Solving for strain along [010] under uniaxial stress: the maximum atomic spin moment of Mg2CuO3 (Immm)

For Mg2CuO3 (Immm), we search for the strain along [010] under uniaxial stress at which the maximum atomic spin moment equals 0.592 μB within 0.002 μB. All runs use PBE in VASP. Runs are possible at -1.6, -0.8, 0, +0.8 and +1.6 %, and at no other setting.

A first run at +0.8 % returns 0.588 μB.

That is too low, and one run does not show which way to go, so we try +1.6 %. It gives 0.593 μB. We accept this result, since it falls within the tolerance around the target 0.592 μB. The search ends after two runs.